Biaxial strain in the (001) plane needed for a given density in Nb2MnSi6 (C222)

At what biaxial strain in the (001) plane does the density of Nb2MnSi6 (C222) come to 5.22 g/cm³, within a tolerance of 0.01 g/cm³? Calculations with PBE in GPAW 26.7.0 are used to find out. For this question the available runs cover 0, +1, +2 and +3 % only.

A first calculation at 0 % returns 5.46 g/cm³.
So far the result is too high. It is known that stretching a crystal usually lowers its density, so +1 % is the natural next step, and it gives 5.38 g/cm³.
A linear estimate from the last two results puts the target near +3.0 %, so the next run is at +3 %, the closest setting available, and gives 5.22 g/cm³.
This meets the target of 5.22 g/cm³ within the tolerance, and the search is complete.